**Which of the crystals that contain silicon comes closest to the wanted density**

Among 12 crystals that contain silicon, one is sought whose density equals 6.493 g/cm³ to within 0.300 g/cm³. Candidates are calculated one by one with PBE in VASP 6.6.1. Listed below is the mean atomic mass, already available, for each candidate.

| candidate | structure | mean atomic mass (u) |
|---|---|---|
| PdRuSi4 | P4/mmm | 53 |
| HfTa2VSi4 | Pmm2 | 88 |
| TiPtSi2 | Pmc2_1 | 75 |
| Si3Ge5 | Pm | 56 |
| CoPtSiGe | Pmm2 | 89 |
| LuNbSi2O8 | I-4m2 | 38 |
| SiO2 | Fddd | 20 |
| Si5GeSn2 | Pm | 56 |
| Si5C3 | R3m | 22 |
| Pd3Pt3Si2Ge | P-62m | 115 |
| TiTaSi4 | F222 | 57 |
| Si2PbC3 | P3m1 | 50 |

For crystals that contain silicon, earlier results indicate that the density is mostly higher where the mean atomic mass is higher. This serves as a guide.

The calculation for Si5GeSn2, the first candidate, yields 3.849 g/cm³.

The result falls short of the target. The next candidate should have a higher mean atomic mass, and TiPtSi2, at 75 u, is chosen. It yields 8.301 g/cm³.

The last two results, taken on a straight line, point to a mean atomic mass near 67 u. The next candidate is therefore TiTaSi4, at 57 u, which gives 6.547 g/cm³.

The target was 6.493 g/cm³. This crystal meets it within the tolerance, so the search stops here.